A search was undertaken among 11 sheets that contain molybdenum for an ionisation energy of 5.025 eV, within 0.090 eV. Candidates are treated individually, with rev-vdW-DF2 in VASP.

The mean nearest-neighbour distance of each candidate is known from earlier calculations and is listed below.

| candidate | form | mean nearest-neighbour distance (Å) |
|---|---|---|
| Hg2MoO4 | 2 layers | 1.9175 |
| MoTeSe | single layer | 2.6081 |
| WMoTeSe3 | 2 layers | 2.5724 |
| WMoTe4 | 3 layers | 2.7316 |
| MoBr2O2 | single layer | 2.0383 |
| MoTe2 | turned 180°, Te over Mo | 2.7295 |
| MoSeS | single layer | 2.4483 |
| MoSe2 | turned 180°, Se over Mo | 2.5382 |
| W2MoSe2S4 | single layer | 2.4373 |
| CdMoTeO6 | single layer | 1.8781 |
| WMoTe2S2 | single layer | 2.5122 |

For sheets that contain molybdenum, a larger mean nearest-neighbour distance has mostly been accompanied by a lower ionisation energy in earlier results. This relation is used to direct the search.

The search started from W2MoSe2S4, for which the calculated ionisation energy is 5.753 eV.

Because the result is too high, a candidate with a larger mean nearest-neighbour distance followed, namely MoTeSe with 2.6081 Å. The calculated value is 5.238 eV.

A linear estimate from the last two results suggests a mean nearest-neighbour distance of roughly 2.6787 Å. The closest remaining candidate is MoTe2, with 2.7295 Å, whose calculation yielded 5.034 eV.

This crystal is therefore the one sought, and the search is concluded after three runs.